At which strain along [100] under uniaxial stress does the volume per atom of W4Te7Se (Pm) reach 25.479 Å³, within 0.020 Å³? I answer this with r2SCAN+rVV10 calculations in VASP. I can give results for 0, +0.8, +1.6 and +2.4 % only, since these are the settings at which runs are possible.

Starting at 0 %, I get 25.237 Å³. The value so far is too low. Since stretching a crystal usually gives it more volume, I moved to +0.8 %, which gave 25.351 Å³.

From a straight line through the last two points, the target should lie at about +1.70 %. The closest setting I can use is +1.6 %, and it gives 25.480 Å³. It meets the target of 25.479 Å³ within the tolerance, so I made no further runs.

All runs mentioned so far are summarized below, in the order they were done.

| strain (%) | volume per atom (Å³) |
|---|---|
| 0 | 25.237 |
| 0.8 | 25.351 |
| 1.6 | 25.480 |